Matching a wanted effective hole mass within crystals that contain aluminium

The task is to find an effective hole mass of 0.907 mₑ, within 0.040 mₑ, among 12 crystals that contain aluminium. Candidates are calculated one at a time using PBEsol in VASP 6.6.1.

The table lists the minimum direct gap for each candidate, taken from earlier calculations.

| candidate | minimum direct gap (eV) |
|---|---|
| ScAlIn2N4 (Pm) | 0.98 |
| MgZrAlIr (F-43m) | 1.44 |
| SrAl2SnO6 (I-42m) | 0.89 |
| ScAlGa4In2O12 (P1) | 2.15 |
| Al4InSb2As3 (R3m) | 0.39 |
| AlGaB2P4 (P-42m) | 0.61 |
| Al6PN5 (Cm) | 0.62 |
| NbAlO4 (Pnc2) | 3.33 |
| AlInB2N4 (P3m1) | 0.88 |
| AlGaAg2Te4 (I-4) | 0.65 |
| La2ScAlS6 (P4/mmm) | 1.10 |
| CaAl2C2 (P-3m1) | 1.84 |

In earlier results for crystals that contain aluminium, the minimum direct gap and the effective hole mass mostly rose together, with a larger minimum direct gap matching a larger effective hole mass. This informs which candidate comes next. First, AlGaAg2Te4: the result is 0.158 mₑ. Too low. The next choice is CaAl2C2, whose minimum direct gap of 1.84 eV is larger, and its result is 0.467 mₑ. The result falls short of the target. We move to a larger minimum direct gap and take ScAlGa4In2O12 (2.15 eV), which yields 0.899 mₑ. This crystal falls within the tolerance and is therefore the match. The search took three runs.